Crystals of space group Cmmm that contain niobium selected by their mean nearest-neighbour distance

The aim is to find, among 12 crystals of space group Cmmm that contain niobium, a crystal with a mean nearest-neighbour distance of 2.8642 Å, allowing 0.0300 Å. Calculations with SevenNet-l3i5 in SevenNet are done for one candidate after another.

The known mean atomic mass of each candidate is shown below.

| candidate | mean atomic mass (u) |
|---|---|
| NbW3 | 161 |
| NbBiO4 | 61 |
| ZrTa2NbN4 | 75 |
| TaNb | 137 |
| NbMo | 94 |
| TaNb3O8 | 49 |
| ZrNb3O8 | 41 |
| YNbO4 | 41 |
| Ta3NbC4 | 85 |
| LuNbO4 | 55 |
| Ta3Nb | 159 |
| NbAsO4 | 39 |

Among crystals of space group Cmmm that contain niobium, a higher mean atomic mass has mostly gone together with a larger mean nearest-neighbour distance in earlier results, and the search makes use of this. A first calculation on NbAsO4 yields 2.0303 Å. As the value is too low, the next candidate should have a higher mean atomic mass. For TaNb, with 137 u, the calculation gives 2.8724 Å. This crystal is therefore the one being looked for, and the search stops.